### Search over biaxial strain in the (100) plane for a target density of Ga3InSe4 (Cm)

Task: find the biaxial strain in the (100) plane at which Ga3InSe4 (Cm) has a density of 5.178 g/cm³ (tolerance 0.010 g/cm³). Calculations are run with rev-vdW-DF2 in VASP 6.6.1. Calculations can be carried out at -1.6, -0.8, 0, +0.8 and +1.6 % and at no other settings.

A first run at 0 % gives 5.075 g/cm³. Result so far: too low. It is known that stretching a crystal usually lowers its density. Accordingly, −0.8 % was run next and gave 5.128 g/cm³. A straight line through the last two runs reaches the target at about −1.55 %. The nearest available setting, −1.6 %, gives 5.184 g/cm³. This meets the target of 5.178 g/cm³ within the tolerance. No further runs were made.

The table below lists each run described above, in the sequence in which it was made.

```
strain (%)  density (g/cm³)
0                     5.075
−0.8                  5.128
−1.6                  5.184
```